At what pressure does the minimum optical phonon frequency of Al2SbP (P-4m2) come to 84.89 cm⁻¹, within 0.70 cm⁻¹? The runs below, done with PBEsol in VASP, answer this. I should say that runs are possible at 0, 1, 2 and 4 GPa and at nothing in between.

At 0 GPa, the first calculation gave 90.38 cm⁻¹. Next comes 2 GPa, with a result of 83.47 cm⁻¹. The reason for this choice is that the first run, at an end of the available settings, gave a value that was too high, which leaves only one side open. The results at 0 GPa and 2 GPa bracket the target, so the next run was at 1 GPa. It gave 87.00 cm⁻¹. The closest result comes from 2 GPa, at 83.47 cm⁻¹, and it still lies outside the tolerance. The target of 84.89 cm⁻¹ sits between the results for 1 GPa and 2 GPa, two neighbouring settings, and a straight line between those results would reach it at about 1.6 GPa.